The search covers 9 crystals of space group R-3. Sought: a basal-plane lattice thermal conductivity at 300 K of 3.70 W/(m K) within 0.50 W/(m K), calculated with PBEsol in VASP 6.6.1, one candidate per run. Debye temperature of each candidate, from earlier calculations:

<table>
<tr><th>candidate</th><th>elastic Debye temperature (K)</th></tr>
<tr><td>CdTiO3</td><td>441.24</td></tr>
<tr><td>MgCdC2O6</td><td>528.04</td></tr>
<tr><td>MgTiO3</td><td>733.51</td></tr>
<tr><td>CaCdC2O6</td><td>432.48</td></tr>
<tr><td>MgSnB2O6</td><td>673.68</td></tr>
<tr><td>MgGeO3</td><td>697.04</td></tr>
<tr><td>LiAlC2O6</td><td>691.46</td></tr>
<tr><td>CsAlC2O6</td><td>426.04</td></tr>
<tr><td>RbAlC2O6</td><td>478.67</td></tr>
</table>

Earlier results for crystals of space group R-3 show that a higher Debye temperature mostly goes with a higher basal-plane lattice thermal conductivity at 300 K. This guides the choice of the next candidate.

1. First candidate: CdTiO3, with a basal-plane lattice thermal conductivity at 300 K of 5.93 W/(m K).
2. Since the value is above the target, CsAlC2O6 follows, with its lower Debye temperature of 426.04 K. It gives 4.15 W/(m K).

Search complete after two runs: CsAlC2O6, with 4.15 W/(m K).